## Which biaxial strain in the (001) plane gives Ba2LaTaO6 (C2/m) the right volume per atom

The question here is at which biaxial strain in the (001) plane the volume per atom of Ba2LaTaO6 (C2/m) reaches 15.549 Å³, within 0.020 Å³. We'll answer it with PBEsol calculations in the unnamed plane-wave code. Keep in mind that the choices are -3, -2, -1 and 0 %. We can't do a run at any other setting.

At 0 %, the result is 15.844 Å³. The value so far is too high, and we know that stretching a crystal usually gives it more volume. That points us to -1 %, which gives 15.691 Å³.

From a straight line through the last two runs, the target should be around -1.9 %. We run at -2 %, the nearest available setting, and get 15.538 Å³. So we're within the tolerance, and that ends the search.